Finding the share of Pb replaced by Si that gives PbO2 (rutile) its target lattice parameter c

We want the share of Pb replaced by Si at which the lattice parameter c of PbO2 (rutile) comes to 2.97 Å, give or take 0.03 Å. Calculations with PBEsol in Quantum ESPRESSO should tell us. The choice is restricted to the settings we can actually run, which are 0, 25, 50, 75 and 100 %.

The first run, at 75 %, gives 2.88 Å. This falls short of the target, but from one run the direction is unclear. A run at 25 % gives 3.22 Å. Between 25 % and 75 % is where the target must be, so 50 % is next. That run gives 3.04 Å. This one does not converge on a setting. The target, 2.97 Å, lies between what 50 % and 75 % give, and both are outside the tolerance. 50 % comes closest with 3.04 Å. Linear interpolation suggests about 61 % would hit it.